The aim is to find, among 11 films that contain aluminium, a crystal whose surface energy comes to 1.002 J/m² within 0.050 J/m². The surface energy of one candidate at a time is calculated with EAM in LAMMPS 22 Jul 2025.

The table below shows the mean nearest-neighbour distance of every candidate, as known from earlier calculations.

```
candidate      crystal structure    film  mean nearest-neighbour distance (Å)
MgAl2(010)                  Cmmm  12.6 Å                               2.8550
AlAg(001)               I4_1/amd  10.5 Å                               2.8145
Al3Cu(010)                  C2/m   9.8 Å                               2.6978
TiAl4Cu(010)                Amm2   3.9 Å                               2.7303
AlNi(110)              CsCl type   8.1 Å                               2.4437
MgAl(11-20)                 R-3m   9.2 Å                               2.8846
AlCu(10-11)                 R-3m   7.2 Å                               2.4478
AlCu4(0001)                 R-3m  10.4 Å                               2.5367
AlCu3Pt4(100)             I4/mmm   9.9 Å                               2.6021
TaAl2Ni(100)               I-4m2   5.7 Å                               2.6521
TiAlCu2(110)                P4mm   8.3 Å                               2.5820
```

For films that contain aluminium, earlier results show that the mean nearest-neighbour distance and the surface energy mostly move in opposite directions, with a larger mean nearest-neighbour distance usually meaning a lower surface energy. This pattern guided which candidates were tried.

The search starts with Al3Cu(010), whose surface energy comes out at 1.266 J/m². Being above the target, this calls for a larger mean nearest-neighbour distance. The next candidate is therefore AlAg(001), whose mean nearest-neighbour distance of 2.8145 Å leads to 0.996 J/m². This crystal is the one that was looked for, and the search stopped here.